The task was to find a crystal with a band gap of 1.361 eV, within 0.090 eV, among 12 crystals of space group C2/c. Calculations used WC in FLEUR MaX-R8.1, one crystal after another. A prior relaxation with PBEsol supplied the crystal structures. The mean atomic mass was already known for every candidate. It is listed below.

```
candidate,mean atomic mass (u)
SbO2,51.25
LaNbO4,49.30
BeCd2,77.94
BiO2,80.33
AlAuO3,54.39
Cu2PtO2,70.83
PdP2,56.12
TiSiGe,49.53
PdSb2,116.65
VNiPt,101.57
CeHfO4,63.77
GaAuO3,62.94
```

Among crystals of space group C2/c, a higher mean atomic mass had mostly gone with a smaller band gap in earlier results. We used this to choose. The search began with SbO2, which gave 2.256 eV. Above the target. A crystal with a higher mean atomic mass was needed. We took Cu2PtO2 (70.83 u), which gave 0.000 eV. From the last two results, a straight line pointed to a mean atomic mass near 59.02 u. We took PdP2, whose mean atomic mass was 56.12 u. It gave 0.239 eV. Below the target. A crystal with a lower mean atomic mass was needed. We took AlAuO3 (54.39 u), which gave 1.331 eV. This was the crystal we were looking for. The search stopped.